# Finding a crystal with a given formation energy among crystals with the spinel structure

Which of 11 crystals with the spinel structure has a formation energy of −0.35 eV/atom, within 0.07 eV/atom? We calculate the formation energy one candidate at a time with LDA in GPAW. The table below lists the mean atomic mass of each candidate, which is already known.

```
candidate,mean atomic mass (u)
ZnGa2O4,38.40
Co2NiS4,43.54
V2CuSe4,68.76
In2CdS4,67.18
ZnAl2O4,26.19
ZnIn2O4,51.29
Ga2CdS4,54.30
Co2PdS4,50.36
Co2CuSe4,71.04
Cr2CuSe4,69.06
MgSc2S4,34.64
```

Earlier results for crystals with the spinel structure show that those with a higher mean atomic mass mostly have a higher formation energy. This guides the choice of candidates.

1. A first run on V2CuSe4 yields −0.54 eV/atom.
2. Below target, so we choose a higher mean atomic mass. Co2CuSe4 (71.04 u) gives −0.38 eV/atom.

With this result, the crystal that was looked for is found after two runs.